# Selecting one of the crystals that contain scandium by its transverse speed of sound

A crystal with a transverse speed of sound of 4.6 km/s, within 0.1 km/s, is sought among 11 crystals that contain scandium. One candidate at a time is calculated with PBEsol in SIESTA 5.4.2.

Below, each candidate is listed with its known mean atomic mass.

| candidate | mean atomic mass (u) |
|---|---|
| ScP (rock salt) | 38 |
| Sc2CdO4 (spinel) | 38 |
| ScSe (rock salt) | 62 |
| ScH2F (P4/mmm) | 16 |
| ScAl3 (Cu3Au type) | 31 |
| Sc2InN3 (P-3m1) | 41 |
| YScN2 (P4/mmm) | 40 |
| LiScSn (half-Heusler) | 57 |
| ScGa3 (Cu3Au type) | 64 |
| Sc2AlGaO6 (P-6m2) | 28 |
| ScInO3 (P6_3/mmc) | 42 |

Earlier results are available for crystals that contain scandium. They show that the transverse speed of sound mostly falls as the mean atomic mass rises, so a higher mean atomic mass points to a lower transverse speed of sound. This guides the selection. The first calculation, for YScN2, gives 5.2 km/s. Too high a result calls for a higher mean atomic mass. The candidate LiScSn, at 57 u, gives 2.7 km/s. Drawing a straight line through the last two results gives a mean atomic mass near 44 u. ScInO3, with a mean atomic mass of 42 u, is the nearest candidate left and yields 3.4 km/s. This result is too low, so the next candidate should have a lower mean atomic mass. It is Sc2InN3, with a mean atomic mass of 41 u, and gives 4.7 km/s. This crystal is the one that was sought. Its value matches the target of 4.6 km/s within the tolerance.